# A target formation energy among crystals that contain iron

The search covers 9 crystals that contain iron, looking for a formation energy of −0.18 eV/atom give or take 0.02 eV/atom. Each candidate is calculated in turn, with PBE in VASP. Values of mean nearest-neighbour distance for the candidates come from earlier calculations and are given below.

```
candidate	structure	mean nearest-neighbour distance (Å)
Fe7Ni	Cmmm	2.45
Fe2SbP	P-6m2	2.36
Fe3CoB2	Fmm2	2.14
Fe2Au3	I4/mmm	2.74
Zn2FePd	P4/mmm	2.63
FeB	Cmcm	1.97
LiFe3Co3Si3Ge	R3m	2.37
Fe2NiIr	P3m1	2.56
LaFeO3	cubic perovskite	2.09
```

Among crystals that contain iron, a larger mean nearest-neighbour distance has mostly gone with a higher formation energy in earlier results. The search uses this as a guide, within crystals that contain iron. For LiFe3Co3Si3Ge, the first candidate, the formation energy is −0.34 eV/atom. Too low. The next candidate should have a larger mean nearest-neighbour distance, so Fe2NiIr (2.56 Å) is tried. It gives 0.08 eV/atom. A straight line through the last two results puts the target at a mean nearest-neighbour distance of about 2.44 Å. Of those left, Fe7Ni comes nearest (2.45 Å) and gives 0.00 eV/atom. The search ended without a match. The results so far and the rule guiding the search put the mean nearest-neighbour distance of the wanted crystal between 2.37 Å and 2.45 Å. No untried candidate falls in that range. The closest result was that of LiFe3Co3Si3Ge, at −0.34 eV/atom.